We look for the share of Cs replaced by K at which Cs2PbO3 (Cmcm) has a mean nearest-neighbour distance of 2.355 Å, within 0.006 Å. All runs use PBEsol in Quantum ESPRESSO. Only the settings 0, 25, 50, 75 and 100 % are available for runs.

At 75 %, the first run gives 2.297 Å. This is too low, and one run does not show which way to go, so a second run follows at 50 %. It gives 2.337 Å. The last step went the right way but not far enough, so the next run is at 25 %, further on. It gives 2.354 Å. This is close enough to the target, and the search ends after three runs.